Runs with PBE in VASP 6.6.1 determine the biaxial strain in the (001) plane at which AlGa2As2P (I-4m2) has a volume per atom of 23.18 Å³, within 0.04 Å³. Runs are possible at 0, +1, +2 and +3 % only.

Starting at 0 %, the calculation gives 22.68 Å³. The value so far is too low. Since stretching a crystal usually gives it more volume, the search moves to +1 %, which gives 22.94 Å³. A straight line through the last two runs reaches the target at about +1.9 %. The nearest available setting is +2 %, and it gives 23.18 Å³. This meets the target of 23.18 Å³ within the tolerance, so no further run follows.